Locating a target electron affinity within a set of films with (110) faces

Among 15 films with (110) faces, we searched for one with an electron affinity of 3.392 eV, within 0.070 eV, calculating one candidate at a time with CP2K at the LDA level.

The band gap of each candidate is known from earlier calculations and is listed in the following table.

| candidate | crystal structure | film | band gap (eV) |
|---|---|---|---|
| ZnTe(110) | zinc blende | 8.6 Å | 1.985 |
| AlN(110) | zinc blende | 7.8 Å | 2.513 |
| Ga2Cu2Te3Se(110) | – | 8 Å, Se at the surface | 0.970 |
| Pb5SeS4(110) | I4/mmm | 5.9 Å | 1.205 |
| Ge(110) | Ia-3 | 7.3 Å, H-capped | 0.704 |
| GaCuTe2(110) | – | 8 Å, Te at the surface | 0.873 |
| PbS(110) | rock salt | 8.3 Å | 1.023 |
| BAs(110) | zinc blende | 16.9 Å | 0.299 |
| Mn2As2O7(110) | C2/m | 10.4 Å | 0.690 |
| GeSn(110) | zinc blende | 10.8 Å, H-capped | 0.654 |
| Sn(110) | diamond | 4.6 Å, H-capped | 1.622 |
| Zn2Ge2As3P(110) | – | 8 Å, P at the surface | 0.454 |
| MgZnO2(110) | P4/mmm | 4.3 Å | 1.168 |
| TiSnS4(110) | Imma | 10.0 Å | 0.763 |
| GaSb(110) | zinc blende | 13.0 Å | 0.413 |

In earlier results for films with (110) faces, crystals with a larger band gap mostly had a smaller electron affinity, which guides the selection here. The first candidate is BAs(110), with a calculated electron affinity of 4.914 eV. With the result above the target, we turned to Sn(110), whose band gap of 1.622 eV is larger, and found 3.294 eV. As the result is too low, Pb5SeS4(110) was taken next because of its smaller band gap, 1.205 eV, and it gives 3.347 eV. As this value agrees with 3.392 eV within the tolerance, this is the crystal sought, and the search ends here.